Tuning the mean nearest-neighbour distance of Al2Ga2SbAs3 (Amm2) by strain along [010] under uniaxial stress

At which strain along [010] under uniaxial stress does the mean nearest-neighbour distance of Al2Ga2SbAs3 (Amm2) come to 2.4855 Å, within 0.0006 Å? We answer this with PBEsol calculations in GPAW 26.7.0. Runs are available at -0.75, 0, +0.75 and +1.5 % and at no other setting.

A first calculation at -0.75 % gives 2.4817 Å.

It is known that stretching a crystal usually moves its atoms apart. As the present result is too low, the search continues with 0 % and finds 2.4859 Å.

This falls inside the tolerance, and no further run is needed.

An interpolation between the runs places exactly 2.4855 Å at about -0.071 %.